The target is a Young's modulus of 205.21 GPa, with a tolerance of 7.00 GPa. There are 12 crystals that contain aluminium to choose from. We calculate them one at a time, with SevenNet-0 in SevenNet. We already know the mean nearest-neighbour distance for every candidate from earlier calculations. Here they are.

<table>
<tr><th>candidate</th><th>structure</th><th>mean nearest-neighbour distance (Å)</th></tr>
<tr><td>AlGaIn2Cd2O8</td><td>C2/m</td><td>2.05</td></tr>
<tr><td>MgAl3GaCdO8</td><td>R3m</td><td>1.96</td></tr>
<tr><td>AlNi4As3</td><td>P-3m1</td><td>2.41</td></tr>
<tr><td>ZnAl3</td><td>P6_3/mmc</td><td>2.79</td></tr>
<tr><td>YAl2GaO6</td><td>R3</td><td>1.95</td></tr>
<tr><td>Ti2AlCu</td><td>P3m1</td><td>2.73</td></tr>
<tr><td>AlGaO3</td><td>R3m</td><td>1.91</td></tr>
<tr><td>BaLuAl4Ge4</td><td>P2/m</td><td>2.66</td></tr>
<tr><td>AlB4As4N</td><td>R3m</td><td>1.95</td></tr>
<tr><td>Al2Co</td><td>CdI2 type</td><td>2.44</td></tr>
<tr><td>AlGa4P5</td><td>Cm</td><td>2.38</td></tr>
<tr><td>LaAl3Hg</td><td>I4mm</td><td>2.79</td></tr>
</table>

We can use earlier results for crystals that contain aluminium. In these, a larger mean nearest-neighbour distance usually comes with a lower Young's modulus. So the mean nearest-neighbour distance helps us choose.

1. We start with Al2Co. The calculation gives 83.90 GPa.
2. This falls short of the target. Next we look for a smaller mean nearest-neighbour distance. We take AlGaO3, whose mean nearest-neighbour distance is 1.91 Å. It yields 217.51 GPa.
3. By a straight line through the last two points, the target lies near 1.96 Å in mean nearest-neighbour distance. MgAl3GaCdO8 (1.96 Å) is nearest and gives 170.77 GPa.
4. The result is below what we want. We turn to YAl2GaO6, which has a smaller mean nearest-neighbour distance of 1.95 Å. Its calculation gives 205.15 GPa.

YAl2GaO6 meets the target. Its value is 205.15 GPa. The search took four runs.